Task: among 12 point defects in crystals that contain aluminium, find one with a maximum gap near the Fermi level of 1.6 eV ± 0.1 eV. Each candidate is calculated separately with r2SCAN in GPAW. Previous calculations provide the distance to the site's neighbours for each candidate, shown in the table.

```
candidate    crystal structure                      defect  mean distance to neighbours (Å)
AlF3                      R-3c  Si-doped, cell of 32 atoms                           1.8862
AlGa2AsP2                 P3m1                    12.5% Sn                           2.5807
InAlSb2                   P3m1                      25% Zn                           2.6326
AlGa3SbAs3                Pmm2  Si-doped, cell of 32 atoms                           2.4177
AlGa2As3                  P3m1  Pb-doped, cell of 24 atoms                           2.7218
AlGaInAs3                   Cm  Hg-doped, cell of 24 atoms                           2.6210
Al2B3N5                     Cm                     6.67% C                           1.5478
Al2SbAs                    R3m  Sn-doped, cell of 28 atoms                           2.6118
AlAs               zinc blende                    12.5% Sn                           2.6393
Al3Ga3As4P2               P3m1  Sn-doped, cell of 36 atoms                           2.6068
Al2GaAs3                  P3m1  Si-doped, cell of 24 atoms                           2.4267
AlGeP                     P3m1  Pb-doped, cell of 24 atoms                           2.6043
```

Earlier results for point defects in crystals that contain aluminium show that those with a larger distance to the site's neighbours mostly have a smaller maximum gap near the Fermi level. This guides the choice of candidates. We start with Hg-doped AlGaInAs3 and obtain 0.5 eV. Too low, so next comes a crystal with a smaller distance to the site's neighbours: Si-doped AlGa3SbAs3, at 2.4177 Å. It gives 0.6 eV. The value falls short of the target, so the next candidate has a smaller distance to the site's neighbours. Si-doped AlF3, at 1.8862 Å, gives 6.3 eV. Outcome after three runs: no hit. The expected range for the distance to the site's neighbours is 1.8862 Å to 2.4177 Å, and no candidate left untried lies in it. The value for Si-doped AlGa3SbAs3 came closest, at 0.6 eV.